Our target is a minimum direct gap of 1.987 eV, with a tolerance of 0.100 eV, somewhere among 10 crystals that contain nitrogen. We calculate the candidates one by one with PBE in CP2K. The geometries used here come from an earlier relaxation with PBEsol.

Each candidate's mean atomic mass is known in advance. The values are:

| candidate | structure | mean atomic mass (u) |
|---|---|---|
| ScInPN | R3m | 51.19 |
| ScGaN2 | R-3m | 35.67 |
| YGaInN3 | C2/m | 52.58 |
| InAlN2 | Pmn2_1 | 42.45 |
| SiGeN2O | Cc | 28.95 |
| Sc3Ga2InN6 | Cm | 39.43 |
| SrC2S2N2 | C2/c | 29.11 |
| Sc3AlN4 | R-3m | 27.23 |
| Sc3AlInN5 | Cm | 34.67 |
| Al2InN3 | Cmc2_1 | 35.13 |

Among crystals that contain nitrogen, a higher mean atomic mass has mostly gone with a smaller minimum direct gap in earlier results, and the search uses this to choose the next candidate.

For the first candidate, Sc3Ga2InN6, the calculation gives 1.460 eV.

The target lies above this result, so the search continues with Sc3AlInN5, which has a lower mean atomic mass of 34.67 u. It yields 1.471 eV.

Too low, so we choose a lower mean atomic mass. The next candidate is SrC2S2N2 (29.11 u), which gives 3.791 eV.

After three runs, the workflow stops without finding a suitable crystal. The earlier results and the search rule point to a mean atomic mass between 29.11 u and 34.67 u. No candidate left to try lies in that interval, and the nearest value we obtained was 1.471 eV, for Sc3AlInN5.